For SiGe (zinc blende), the pressure giving a band gap of 0.470 eV, to within 0.006 eV, was sought through a series of calculations with AM05 in Elk. The geometries used here came from an earlier relaxation with r2SCAN. The runs were restricted to the following settings: 0, 1.5, 3, 4.5 and 6 GPa.

A first calculation at 0 GPa yielded 0.527 eV. The value from the first run was too high, and that run had already used a setting at the limit of the range. This left settings on one side only. The run with 3 GPa gave 0.472 eV. With this value inside the tolerance, the search was complete after two runs.